Which crystal, of 10 films that contain fluorine, reaches an ionisation energy of 3.7 eV, within 0.2 eV? Candidates are calculated singly with PBEsol in Quantum ESPRESSO. Known values of the band gap, from earlier calculations:

| candidate | crystal structure | film | band gap (eV) |
|---|---|---|---|
| Sc3C2F(11-20) | P-3m1 | 5.0 Å | 0.2 |
| MgF2(110) | – | 10 Å, F at the surface | 5.9 |
| Li4NF(001) | I4_1/a | 7.4 Å | 1.0 |
| BaCdAsF(100) | P4/nmm | 8.8 Å | 1.0 |
| KCaCO3F(11-20) | P-6m2 | 10.2 Å | 4.1 |
| BaSrF4(110) | – | 8 Å, Ba at the surface | 5.4 |
| Mg3BrF5(110) | – | 10 Å, Br at the surface | 1.1 |
| NaAsHF5(001) | – | 8 Å, H at the surface | 5.6 |
| NaMgF3(001) | Pnma | 5.3 Å | 5.7 |
| Sn2IF3(110) | Cmcm | 12.2 Å | 2.6 |

Earlier results for films that contain fluorine show that those with a larger band gap mostly have a higher ionisation energy. This guides the choice of candidate.

1. Starting with NaAsHF5(001) gives 8.2 eV.
2. Too high. Next comes BaCdAsF(100), with a smaller band gap of 1.0 eV. Result: 3.6 eV.

A match. Search finished after two runs.